This search covers 9 crystals with the cubic perovskite structure. The goal is a lattice parameter a of 3.99 Å within 0.01 Å, and candidates are calculated one after another using vdW-DF-C09 in SIESTA. The mean atomic mass is already known for every candidate and is listed below.

```json
[
  {"candidate": "LiNbO3", "mean atomic mass (u)": 29.6},
  {"candidate": "SnPbO3", "mean atomic mass (u)": 74.8},
  {"candidate": "BaSnO3", "mean atomic mass (u)": 60.8},
  {"candidate": "KNbO3", "mean atomic mass (u)": 36.0},
  {"candidate": "CsPbCl3", "mean atomic mass (u)": 89.3},
  {"candidate": "YGaO3", "mean atomic mass (u)": 41.3},
  {"candidate": "NaNbO3", "mean atomic mass (u)": 32.8},
  {"candidate": "RbNbO3", "mean atomic mass (u)": 45.3},
  {"candidate": "SrFeO3", "mean atomic mass (u)": 38.3}
]
```

In earlier results for crystals with the cubic perovskite structure, candidates with a higher mean atomic mass mostly showed a larger lattice parameter a. That trend guides the selection here.

The calculation for LiNbO3, our first candidate, returns 3.94 Å.

That is below the target, so the next candidate should have a higher mean atomic mass: NaNbO3, whose mean atomic mass is 32.8 u. It gives 3.96 Å.

Too low. We move to a crystal with a higher mean atomic mass, namely KNbO3 (36.0 u), which gives 3.99 Å.

This is close enough to the target, and the search among the candidates ends here after three runs.